Tuning the transverse strain of ZrRuSi (Pnma) by strain along [001] under uniaxial stress

The transverse strain of ZrRuSi (Pnma) is to be brought to 1.039 %, within 0.100 %, by choosing the strain along [001] under uniaxial stress. The calculations use the unnamed code with r2SCAN. Calculations can be done at -2.4, -1.2, +1.2 and +2.4 % and at no other setting.

At +2.4 %, the first run gives -0.965 %. It is known that a crystal that is stretched in one direction usually shrinks across it. With the current value too low, the search continues at +1.2 %, which yields -0.492 %. A straight line through the last two runs reaches the target at about -2.7 %. The nearest setting available is -2.4 %, which gives 1.036 %. This agrees with 1.039 % to within the tolerance, and the search is complete.

The runs discussed so far appear in the table below, in chronological order.

| strain (%) | transverse strain (%) |
|---|---|
| 2.4 | -0.965 |
| 1.2 | -0.492 |
| -2.4 | 1.036 |